ZnS (zinc blende): setting the band gap through the choice of biaxial strain in the (001) plane

The aim was a band gap of 1.70 eV for ZnS (zinc blende), to within 0.02 eV, by adjusting the biaxial strain in the (001) plane. The calculations used LDA in FLEUR. These values refer to structures relaxed beforehand with PBE. Calculations can only be run at the following settings: -1.5, 0, +1.5 and +3 %.

At 0 %, the calculation gives 1.78 eV. Because the result is too high and the trend is not yet known, I ran a second calculation at -1.5 %. The result was 1.80 eV. The last step went the wrong way, so the next run was at +1.5 %, on the other side. It gave 1.66 eV. Between 0 % and +1.5 %, two adjacent settings, the result passes the target of 1.70 eV, but neither lies within the tolerance. The search therefore concludes without a match. The nearest result is that of +1.5 %, at 1.66 eV, and a straight line between the two results suggests the target would be reached at approximately +1.0 %.